The lattice parameter b of SiPbN2F2 (Cmmm) is to be brought to 7.776 Å, within 0.008 Å, by adjusting the pressure. All runs use CHGNet 0.3.0 in the chgnet package. Calculations are available only at the following settings: 0, 2.5, 5 and 7.5 GPa.

At 2.5 GPa, the initial calculation yields 7.709 Å. At this stage the result is too low. It is known that pressure usually shortens the lattice parameters. The search therefore moves to 0 GPa, where the value is 7.771 Å. The target is thereby reached within the tolerance, which ends the search after a total of two runs.